A screen of crystals that contain palladium for a target maximum atomic spin moment

Using PBE in VASP 6.6.1, we went through 12 crystals that contain palladium one candidate at a time, looking for one with a maximum atomic spin moment of 3.205 μB, within 0.100 μB.

Earlier calculations give the mean nearest-neighbour distance for every candidate, as summarised in the following table.

```
candidate           mean nearest-neighbour distance (Å)
NiPd (NiAs type)                                 2.6333
Ni3Pd (C2/m)                                     2.4982
Co2Pd (P-6m2)                                    2.5184
Fe2Ni6Pd3Pt (Pmm2)                               2.5597
CoNi3Pd2 (Amm2)                                  2.5072
FeNiPdPt (Pmmm)                                  2.6559
MnFe2Pd3 (P2/m)                                  2.6265
MnPd3 (I4/mmm)                                   2.7666
Zn2FePd (P4/mmm)                                 2.6316
Fe4Pd (I4/mmm)                                   2.5097
EuPd2As2 (P4/mmm)                                2.7171
Mn2Fe3Ni4Pd (P4mm)                               2.5329
```

In earlier results for crystals that contain palladium, candidates with a larger mean nearest-neighbour distance mostly also had a larger maximum atomic spin moment, so we let the mean nearest-neighbour distance steer the search.

Calculating Fe2Ni6Pd3Pt first, we find a maximum atomic spin moment of 3.104 μB. This is too low, so we turn to a crystal with a larger mean nearest-neighbour distance: Zn2FePd, whose mean nearest-neighbour distance is 2.6316 Å. It gives 2.376 μB. The rule of thumb fails for Zn2FePd, whose result moved away from the target. The mean nearest-neighbour distance is clearly not all that counts, but we keep going. Since the value is too low, the next candidate should have a larger mean nearest-neighbour distance. We chose FeNiPdPt, with 2.6559 Å, and found 3.160 μB. This is close enough to 3.205 μB to satisfy the tolerance, and we take this crystal as the result.